We search 8 crystals of space group Cm for a band gap of 0.62 eV within 0.10 eV. The band gap of each candidate is calculated separately with EV93 in VASP 6.6.1. Structure relaxation had been done separately with r2SCAN. Below, each candidate is listed with its known mean atomic mass.

```
candidate   mean atomic mass (u)
Mg2AlGa3O8                 29.48
Zr2Ti2SeS7                 48.46
Zr2V2SeS7                  48.98
MgAlGaO4                   26.43
Zn2SeS                     60.45
Zr2Hf2SeS7                 70.23
Mg2Al3GaO8                 23.38
Zr2Sn2SeS7                 60.27
```

Among crystals of space group Cm, a higher mean atomic mass mostly goes with a smaller band gap. This is known from earlier results. We use it to choose the next candidate. Starting with MgAlGaO4, the result is 3.64 eV. The value lies above the target. The next choice is Zr2Sn2SeS7, with a higher mean atomic mass of 60.27 u. It gives 0.63 eV. The result agrees with the target of 0.62 eV within the tolerance. This crystal is the one looked for.